## Adjusting share of I replaced by Br to reach a chosen density in NaI (rock salt)

I wanted to find the share of I replaced by Br at which the density of NaI (rock salt) reaches 3.46 g/cm³, within 0.02 g/cm³, using TPSS calculations in VASP. Calculations can be carried out at 0, 25, 50, 75 and 100 % and at no other setting.

The first run, at 50 %, gave 3.35 g/cm³. The value is below the target. To find the direction, I tried 0 %, which gave 3.61 g/cm³. From a straight line through the last two runs I expected the target near 29 %. The run at 25 %, the nearest setting, gave 3.47 g/cm³. The result lies within the tolerance of the target, so no further runs are needed.